Tuning SiGe7 (P-43m) to a wanted in-plane stress by varying the biaxial strain in the (110) plane

The question is at which biaxial strain in the (110) plane the in-plane stress of SiGe7 (P-43m) reaches -3.1 GPa, within 0.3 GPa. I answered it with MACE-MPA-0 calculations in MACE. The settings available are -2, -1, +1 and +2 %. No other values can be run.

I started at +1 %, which gives 1.5 GPa. At this point the result is too high. The physics helps here: more stretching needs more tensile stress. So -2 % is the sensible next step, and it returns -3.3 GPa. The result is within the tolerance around the target, which ends the search after two runs. For exactly -3.1 GPa, interpolation between the runs gives about -1.88 %.